Among 10 crystals of space group Cm, the task is to find one with a maximum zone-centre phonon frequency without LO shift of 810.51 cm⁻¹, within 20.00 cm⁻¹. The maximum zone-centre phonon frequency without LO shift is calculated with r2SCAN in the unnamed plane-wave code, one candidate at a time. The following table gives the volume per atom of the candidates, based on earlier calculations.

<table>
<tr><th>candidate</th><th>volume per atom (Å³)</th></tr>
<tr><td>Ga3BP3N</td><td>15.8</td></tr>
<tr><td>Ga3BAs3N</td><td>17.6</td></tr>
<tr><td>Ga3BSb3N</td><td>21.9</td></tr>
<tr><td>AlGaInN3</td><td>12.3</td></tr>
<tr><td>AlGaInAs3</td><td>24.5</td></tr>
<tr><td>Sc2SiSnO7</td><td>12.9</td></tr>
<tr><td>ScInO3</td><td>12.6</td></tr>
<tr><td>AlIn2SbAs2</td><td>28.5</td></tr>
<tr><td>Al6SbAs3P2</td><td>23.0</td></tr>
<tr><td>AlGaO3</td><td>9.9</td></tr>
</table>

Since earlier results for crystals of space group Cm mostly pair a larger volume per atom with a lower maximum zone-centre phonon frequency without LO shift, the volume per atom of each candidate serves as a guide to its maximum zone-centre phonon frequency without LO shift.

The first candidate is Sc2SiSnO7, and its maximum zone-centre phonon frequency without LO shift comes out at 1075.51 cm⁻¹.

The result is above the target. We therefore move to a crystal with a larger volume per atom, namely Ga3BAs3N (17.6 Å³), which gives 800.07 cm⁻¹.

With 800.07 cm⁻¹, Ga3BAs3N meets the target of 810.51 cm⁻¹. This took two runs.